This section determines, by PBE calculations in GPAW, the biaxial strain in the (0001) plane that brings the mean nearest-neighbour distance of TaNbVN3 (P-6) to 2.0351 Å with a tolerance of 0.0030 Å. Only the settings -4.5, -3, -1.5 and 0 % are available for these runs.

The search begins at -4.5 %, where the value is 2.0127 Å. It is known that stretching a crystal usually moves its atoms apart. With the present value too low, the search therefore moves to -3 %, which returns 2.0278 Å. The step helped but fell short, and so -1.5 %, beyond it, is tried next. It gives 2.0438 Å. None of the available settings gives a result within tolerance. The nearest is -3 %, at 2.0278 Å. The target, 2.0351 Å, lies between the results for the neighbouring settings -3 % and -1.5 %, and a straight line between these reaches it at about -2.3 %.